For ZnSiN2 (Pna2_1), we searched for the thickness of a film with (100) faces yielding a mean nearest-neighbour distance of 1.72 Å within 0.01 Å, with each run calculated at the PBEsol level in VASP. Runs can be carried out only at 5.2, 7.9, 10.5 and 13.1 Å, with no intermediate settings.

Starting at 10.5 Å, we obtain 1.76 Å. As the value exceeds the target and one run alone gives no indication of direction, we tried 13.1 Å next and obtained 1.77 Å.

The value moved away from the target. Going in the opposite direction, to 7.9 Å, gives 1.75 Å. This moves toward the target without reaching it, and the next run, further on at 5.2 Å, yields 1.72 Å. Since this is within the tolerance, the search is complete after four runs.

All runs described above are summarised below, listed in the sequence in which they were performed.

| thickness (Å) | mean nearest-neighbour distance (Å) |
|---|---|
| 10.5 | 1.76 |
| 13.1 | 1.77 |
| 7.9 | 1.75 |
| 5.2 | 1.72 |